Target: a defect formation energy of 4.3 eV ± 0.4 eV, sought among 8 zirconium vacancies. Each candidate is a separate MACE-MPA-0 calculation in MACE. Values of outward shift of the neighbours from earlier calculations are listed for every candidate below.

```
candidate   crystal structure                                                                 defect  mean outward shift of neighbours (Å)
ZrHf2CN2                 P3m1                                           Zr vacancy, cell of 23 atoms                                 0.075
BaZrO3       cubic perovskite                                           Zr vacancy, cell of 39 atoms                                 0.072
ZrTiO4                   P2/c                                           Zr vacancy, cell of 35 atoms                                 0.279
Zr3Sn                   Pm-3n                                           Zr vacancy, cell of 31 atoms                                -0.004
ZrHfCN                    R3m                                           Zr vacancy, cell of 27 atoms                                 0.101
ZrSiS                    Cmme  Zr vacancy, +1.6% biaxial strain in the (110) plane, cell of 23 atoms                                 0.008
ZrNi3                P6_3/mmc                                           Zr vacancy, cell of 23 atoms                                -0.068
ZrTiAl2Sb2               F222                                           Zr vacancy, cell of 35 atoms                                -0.056
```

Earlier results for zirconium vacancies show that those with a larger outward shift of the neighbours mostly have a higher defect formation energy, and this guided the choice of candidates.

1. The first candidate is the Zr vacancy in ZrTiAl2Sb2, with a defect formation energy of 2.5 eV.
2. With the result too low, the next choice is the Zr vacancy in Zr3Sn, which has a larger outward shift of the neighbours (-0.004 Å). The calculation gives 1.8 eV.
3. The rule of thumb fails for the Zr vacancy in Zr3Sn: its result is further from the target than before. Outward shift of the neighbours therefore cannot be the only factor, and the search continues. As the result falls short of the target, the next candidate has a larger outward shift of the neighbours. The Zr vacancy in BaZrO3 (0.072 Å) yields 15.7 eV.
4. Draw a straight line through the last two results. It reaches the target near an outward shift of the neighbours of 0.010 Å. The closest remaining candidate is the Zr vacancy in ZrSiS (0.008 Å), and it gives 4.2 eV.

That matches 4.3 eV closely enough, so the search stops after four runs.